### Which of the crystals that contain lead has the wanted mean nearest-neighbour distance

Using MACE-MPA-0+D3(BJ) in MACE 0.3.16, I went through 10 crystals that contain lead one at a time to find one with a mean nearest-neighbour distance of 2.172 Å, allowing 0.040 Å.

The table below gives the known mean atomic mass of each candidate.

| candidate | mean atomic mass (u) |
|---|---|
| SiPbAs2 (R3m) | 96.28 |
| ZrAl2PbO6 (R32) | 44.84 |
| Ce2SnPbO6 (R3) | 70.21 |
| Pb4BiSb3O14 (R-3m) | 73.96 |
| ZnPb3S4 (R-3m) | 101.90 |
| NaPbI3 (cubic perovskite) | 122.18 |
| Zn2PbI6 (R3m) | 122.15 |
| CaTi3Pb2O9 (P4mm) | 49.47 |
| TiSnPb2O6 (Fm-3m) | 67.70 |
| SrZr2PbO6 (P4mm) | 57.33 |

Among crystals that contain lead, earlier results showed mean atomic mass and mean nearest-neighbour distance mostly rising together: a higher mean atomic mass usually meant a larger mean nearest-neighbour distance. This guided the choice.

The first candidate was ZrAl2PbO6, and its mean nearest-neighbour distance came out as 1.986 Å. Since the value was too low, I went for SrZr2PbO6, with a higher mean atomic mass of 57.33 u. It came out at 2.168 Å. Since that was close enough to 2.172 Å, this crystal was the one sought.